The exercise asked which of 11 crystals of space group Pmmm had a band gap of 1.25 eV, within 0.10 eV. The band gap was calculated with HSE06 in VASP, one candidate at a time. All crystal structures had been relaxed beforehand with r2SCAN. The mean atomic mass of each candidate was already known and was listed in the table below.

| candidate | mean atomic mass (u) |
|---|---|
| Pb6Te3SeS2 | 147.4 |
| YSc2InN4 | 43.7 |
| Si3GeO8 | 23.7 |
| TiSi3O8 | 21.7 |
| TaNb3O8 | 49.0 |
| TaIrO4 | 72.9 |
| Sc3AlN4 | 27.2 |
| Hf3TiO8 | 59.3 |
| YSc2AlN4 | 32.7 |
| YSc2BN4 | 30.7 |
| YSc2GaN4 | 38.1 |

Earlier data on crystals of space group Pmmm showed a higher mean atomic mass mostly paired with a smaller band gap. The next candidate was chosen with this in mind.

A first run was made for Si3GeO8, giving 6.22 eV. The last value exceeded the target, so Pb6Te3SeS2, with its higher mean atomic mass of 147.4 u, was calculated next, giving 0.50 eV. Since the value was below the target, the search moved to a lower mean atomic mass with TaIrO4, at 72.9 u, which gave 0.00 eV. For TaIrO4, the result went the wrong way despite the rule of thumb. Clearly mean atomic mass was not all that mattered, and the search continued. Since the value was below the target, the search moved to a lower mean atomic mass with TaNb3O8, at 49.0 u, which gave 0.00 eV. The last value fell short of the target, so Sc3AlN4, with its lower mean atomic mass of 27.2 u, was calculated next, giving 1.20 eV. This crystal met the target within the tolerance, and the search ended after five runs.